The aim was to find which of 10 crystals that contain tellurium has a density of 6.194 g/cm³, within 0.100 g/cm³. Candidates were calculated one after another using PBEsol in VASP. For all candidates, the mean atomic mass is known in advance, as listed below.

| candidate | structure | mean atomic mass (u) |
|---|---|---|
| Mg3ZnCd4Te8 | I-4m2 | 100.5 |
| Ti2P4Te | P-6m2 | 49.6 |
| MnTeO | I-4m2 | 66.2 |
| Ge3SnTe2Se2 | Pmmm | 93.7 |
| Zn2Hg2Te3S | Pmm2 | 118.3 |
| RbLuTe2 | R-3m | 128.9 |
| Mg5TeSe3S | Cm | 51.8 |
| Na2Sb2Te3Se | Pm | 93.9 |
| Sn2TeS | Cm | 99.3 |
| MgSnPbTe3 | P3m1 | 122.2 |

Among crystals that contain tellurium, a higher mean atomic mass mostly goes with a higher density, according to earlier results. We use this to guide the search.

The first calculation, for MnTeO, gave 5.821 g/cm³. To raise the result, the next candidate needed a higher mean atomic mass. Ge3SnTe2Se2, with 93.7 u, gave 6.231 g/cm³. It is therefore the crystal that was looked for. The search required two runs.